Looking among crystals that contain mercury for one with the wanted density

Using PET-OMAD-S in UPET 0.3.1, the density of 15 crystals that contain mercury is calculated one at a time until one comes to 9.2 g/cm³, within 0.2 g/cm³.

For every candidate the mean atomic mass is already available, as shown in the following table.

```
candidate      structure  mean atomic mass (u)
MgHgS2               R3m                 72.25
K2HgO2            I4/mmm                 62.16
Zn7HgTe2Se6         Amm2                 86.70
CaHg2Bi2           P-3m1                171.84
Hg4Te3Se           P-43m                158.02
HgSnTeSe             R3m                131.47
ZnCdHgTe3             Cm                126.86
HgPbO3               R32                 91.16
Hg4TeSeS2           Pmmm                134.13
ZnCd3HgTe5           R3m                124.12
CdHg2Te3            P3m1                149.40
Hg4PbSe2S3          I4mm                126.37
Hg3Sb2             Pn-3m                169.06
Zn2Hg4Te3SeS2         Pm                121.58
Mg2HgAsP            P3m1                 71.02
```

What helps here is that, for crystals that contain mercury, earlier results show a higher mean atomic mass mostly going with a higher density. I picked candidates on that basis.

1. Starting with HgSnTeSe, the result was 8.3 g/cm³.
2. That is too low, so the next candidate has a higher mean atomic mass: CdHg2Te3, with 149.40 u. It gave 7.2 g/cm³.
3. Here the rule of thumb failed: CdHg2Te3 moved the result away from the target. Other things besides the mean atomic mass play a part, and the search went on. Since the result is below the target, I moved to a higher mean atomic mass and took CaHg2Bi2 (171.84 u), which gave 9.7 g/cm³.
4. A linear estimate from the last two results points to a mean atomic mass of about 167.35 u. I took Hg3Sb2, the nearest of those left with 169.06 u, and got 9.2 g/cm³.

Since that is close enough to 9.2 g/cm³, this crystal is the one the search was meant to find, and the search ends after four runs.